# On the biaxial strain in the (001) plane required for a given maximum atomic spin moment of Mn2AsP (Pmn2_1)

The question considered here is which biaxial strain in the (001) plane gives Mn2AsP (Pmn2_1) a maximum atomic spin moment of 1.630 μB, to within 0.010 μB. It is answered with PBEsol calculations carried out in GPAW. The set of settings at which calculations were possible is limited to -3, -1.5, 0, +1.5 and +3 %.

The first calculation, at -3 %, gives 1.433 μB. A value that is too low at an extreme setting leaves only one direction open. Accordingly, 0 % was examined next, and it gave 1.555 μB. A straight line through the last two results reaches the target at about +1.8 %. The nearest available setting is +1.5 %, which gives 1.625 μB. The target is thus reached within the tolerance, and the search ends here.